This section finds the pressure at which the lattice parameter a of La2HfMnO6 (P4/mmm) comes to 3.994 Å, within 0.002 Å, using calculations with PBEsol in Quantum ESPRESSO. Calculations are available only at 0, 1.5, 3 and 6 GPa.

At 0 GPa, the first calculation gives 3.999 Å. So far the value is too high. It is known that pressure usually shortens the lattice parameters, and this points to 3 GPa as the next setting. The calculation there gives 3.979 Å. The results at 0 GPa and 3 GPa bracket the target. The next setting, 1.5 GPa, lies between them and gives 3.988 Å. The settings 0 GPa and 1.5 GPa are neighbours, and the target of 3.994 Å lies between their results, yet neither result falls within the tolerance. The closer of the two is 0 GPa, with 3.999 Å. A straight line between the two results would reach the target at about 0.7 GPa.

The runs are listed here in the order in which they were made.

| pressure (GPa) | a (Å) |
|---|---|
| 0 | 3.999 |
| 3 | 3.979 |
| 1.5 | 3.988 |